### The Young's modulus of crystals that contain bismuth: a targeted screening

Which of 11 crystals that contain bismuth has a Young's modulus of 113 GPa, within 5 GPa? We calculate the Young's modulus one candidate at a time with r2SCAN in the unnamed plane-wave code.

The table below gives the formation energy of each candidate, taken from earlier calculations.

| candidate | formation energy (eV/atom) |
|---|---|
| Ba2SrCaLi4Bi4 (C2/m) | -1.006 |
| Ca2ScBiO6 (R-3) | -2.651 |
| InBi (Pmmn) | -0.003 |
| Bi4TeSeO4 (Cmmm) | -0.991 |
| Mg2BiSb3O12 (Cmm2) | -1.807 |
| Li2In4Bi2SeS3 (C2) | -0.676 |
| Sr2Ca2Bi2O (Imm2) | -1.706 |
| TaNbBi2 (Imm2) | 0.404 |
| In2CuBiSe2 (I-4m2) | -0.322 |
| Al2In2BiAs3 (Pm) | -0.346 |
| SrBiSbO6 (P312) | -1.783 |

The choice of candidates was guided by earlier results for crystals that contain bismuth, in which a higher formation energy mostly came with a lower Young's modulus.

1. We begin with Ca2ScBiO6, which gives 178 GPa.
2. To bring the result down, we choose a crystal with a higher formation energy, Sr2Ca2Bi2O at -1.706 eV/atom, which gives 66 GPa.
3. From the last two results, a linear estimate suggests a formation energy of about -2.103 eV/atom. Among the remaining crystals, Mg2BiSb3O12 (-1.807 eV/atom) lies nearest and gives 244 GPa.
4. Since the result lies above the target, we turn to a crystal with a higher formation energy, namely SrBiSbO6 (-1.783 eV/atom), which yields 112 GPa.

This is the crystal that was sought, and the search ends here.